Searching crystals of four elements for a given mean nearest-neighbour distance

Candidates: 9 crystals of four elements. Target mean nearest-neighbour distance: 2.1151 Å, within 0.0200 Å. Method: PBE in Quantum ESPRESSO, one candidate at a time.

Each candidate's mean atomic mass is listed below. No calculation is needed for it.

```
candidate    structure  mean atomic mass (u)
HfTiPb2O6       P4/mmm                 73.68
Cr4GaCuS8        F-43m                 42.70
Hf2AgSbO6           R3                 68.26
Si6Ge3Pb2C5       P3m1                 53.80
Ca2SeSO6        Pmn2_1                 28.72
AlGaInN3          Imm2                 42.26
Nb2VCN2           I4mm                 46.13
TiCuRuW           P4mm                 99.08
LiPtClO6          P312                 37.05
```

The choice is guided by earlier results for crystals of four elements. There, a higher mean atomic mass usually means a larger mean nearest-neighbour distance.

1. Candidate one is TiCuRuW. Result: 2.6050 Å.
2. The value lies above the target. A candidate with a lower mean atomic mass is needed. Si6Ge3Pb2C5, at 53.80 u, gives 2.1128 Å.

Si6Ge3Pb2C5 gives 2.1128 Å. This meets the target, after two runs.